## The density of crystals of two elements and a search for a target value

The question here is which of 13 crystals of two elements has a density of 6.062 g/cm³, within 0.200 g/cm³. The density is calculated one candidate at a time with r2SCAN+D3(BJ) in VASP 6.6.1. Before the search starts, the mean atomic mass of each candidate is known. The values are given below.

```
candidate	mean atomic mass (u)
PI3 (P6_3)	102.92
WSe3 (P4/ncc)	105.19
TaS2 (R3m)	81.69
HfBr4 (P-43m)	99.62
Se2C (Pnma)	56.65
SiI3 (C2/m)	102.20
La5Si3 (I4/mcm)	97.35
GdAs (rock salt)	116.09
PtTe2 (CdI2 type)	150.09
LaN (rock salt)	76.46
AsS (C2/c)	53.49
TiSe2 (P6_3mc)	68.60
Ag2O (Pn-3m)	77.25
```

Earlier results for crystals of two elements show that those with a higher mean atomic mass mostly also have a higher density. This was used to guide the choice of candidates.

HfBr4 is calculated first, with a result of 4.448 g/cm³. Since the result is below the target, a crystal with a higher mean atomic mass is chosen next. This is GdAs, whose mean atomic mass is 116.09 u, and it gives 7.699 g/cm³. A linear estimate points to a mean atomic mass of about 107.80 u. Among the remaining crystals, WSe3 is closest (105.19 u). For it, 6.114 g/cm³ is found. With this value inside the tolerance, this crystal is the one that was looked for.